This search looks for the strain along [110] under uniaxial stress that brings the density of SiC (zinc blende) to 3.32 g/cm³. A deviation of up to 0.01 g/cm³ is accepted. All runs use revPBE+D3(BJ) in VASP. Only the settings -2, -1, 0, +1 and +2 % were available for the runs.

A first calculation at 0 % returns 3.28 g/cm³.

The result so far is too low. It is known that stretching a crystal usually lowers its density. The next run therefore uses -2 %. It gives 3.33 g/cm³.

This is close enough to the target value of 3.32 g/cm³. The search therefore ends.

By interpolation, the setting for exactly 3.32 g/cm³ is about -1.60 %.